### Selection of a crystal from crystals that contain selenium by its volume per atom

The question is which of 11 crystals that contain selenium has a volume per atom of 20.49 Å³, within 0.40 Å³. The volume per atom is calculated with r2SCAN+D3(BJ)-ATM+SOC in the unnamed plane-wave code, one candidate at a time.

The candidates and their known mean atomic masses are as follows.

| candidate | structure | mean atomic mass (u) |
|---|---|---|
| Sb2Se2S | R-3m | 87 |
| MoSeS | P-3m1 | 69 |
| Zn3Be3TeSe5 | Cm | 62 |
| H4SeCN2 | Pmc2_1 | 15 |
| MoSeS | P-6m2 | 69 |
| Bi2Se2S | R-3m | 122 |
| InSe | rock salt | 97 |
| Zn3Be3Te4Se2 | P1 | 74 |
| Sb4Te3Se3 | C2/m | 111 |
| InSe | P6_3/mmc | 97 |
| MoSe2 | P6_3/mmc | 85 |

For crystals that contain selenium, earlier results link the mean atomic mass to the volume per atom. A higher mean atomic mass mostly means a larger volume per atom. Candidates are chosen accordingly. First, Bi2Se2S is tried. Its volume per atom is 28.03 Å³. The last result is too high. A crystal with a lower mean atomic mass is next. This is MoSe2, with a mean atomic mass of 85 u. It gives 20.76 Å³. The condition is fulfilled by this crystal. No further candidates are examined.